Search over biaxial strain in the (0001) plane for a chosen mean nearest-neighbour distance of CdSe (wurtzite)

I want the biaxial strain in the (0001) plane at which CdSe (wurtzite) has a mean nearest-neighbour distance of 2.6758 Å, to within 0.0020 Å. The runs are PET-OMat-S calculations in UPET. Runs are possible at -3, -2, -1 and 0 % only, so I have to work with those points.

Starting point: −3 %, giving 2.6534 Å.
The value so far is too low. Since stretching a crystal usually moves its atoms apart, I moved to −2 %, which gives 2.6643 Å.
Drawing a straight line through the last two results, I expect the target near −0.9 %. I run the closest setting, −1 %, and get 2.6748 Å.
That is within the tolerance, so I stop here after three runs.